# Finding the pressure that sets the lattice parameter c of Mg3ZnO4 (P4/mmm)

At which pressure does the lattice parameter c of Mg3ZnO4 (P4/mmm) reach 8.302 Å, within 0.007 Å? Calculations with PBEsol in GPAW answer this. Only the values 0, 2.5, 5 and 10 GPa can be sampled in the calculations.

We start at 2.5 GPa. The result is 8.414 Å. The value is too high at this point. We moved to 10 GPa, since pressure usually shortens the lattice parameters. The new value is 8.306 Å. At 10 GPa, the value is 8.306 Å. This meets the target of 8.302 Å. The search took two runs.